## Adjustment of shear strain between [001] and [100] to reach the required mean nearest-neighbour distance of BaZr2PbO6 (Pmm2)

For BaZr2PbO6 (Pmm2), the shear strain between [001] and [100] is varied until the mean nearest-neighbour distance equals 2.186 Å within 0.001 Å. Each run is a MACE-MPA-0 calculation in MACE 0.3.16. The set of permitted settings is 0, +2.25, +4.5 and +6.75 %. Runs outside this set are not possible.

The search starts at 0 %, which gives 2.215 Å. First run at an extreme setting: value too high. Remaining settings are all on one side. Next run: +2.25 %, result 2.202 Å.

From a straight line through the two latest results, the target falls at roughly +5.0 %. The closest available setting is +4.5 %. It yields 2.192 Å. The last two runs, joined by a straight line, give an estimate of about +5.9 %. The next run is at +6.75 %, the nearest setting available, and gives 2.186 Å. This satisfies the tolerance, so no further runs are needed. Total: four runs.